This section determines the share of Zn replaced by Cd at which Zn5TeS4 (I-4m2) has a formation energy of −0.63 eV/atom, to within 0.01 eV/atom, using PBEsol calculations in the unnamed plane-wave code. I could run the calculations only at the following settings: 0, 40, 60, 80 and 100 %.

At 80 %, the first calculation yielded −0.59 eV/atom. The result lay above the target, and with only one run the direction was unclear. A run at 100 % gave −0.57 eV/atom. The last two runs, joined by a straight line, point to about 40 %. I therefore calculated at 40 % and obtained −0.64 eV/atom. This falls within the tolerance, and the search was complete.

All of the calculations discussed above are summarised in the following table in order of execution.

```
share replaced (%)	formation energy (eV/atom)
80	-0.59
100	-0.57
40	-0.64
```